Calculations with PBEsol, run in the unnamed plane-wave code, were set up to find the share of N replaced by As at which the lattice parameter c of InN (wurtzite) reached 6.58 Å, give or take 0.07 Å. Only a fixed set of settings was available for the simulations: 0, 33.3, 66.7, 83.3 and 100 %.

A first calculation at 83.3 % yielded 6.82 Å. That was too high, and a single run could not show which way to go, so a second run followed at 66.7 %. It gave 6.55 Å. With that, the target of 6.58 Å was met, and the search stopped.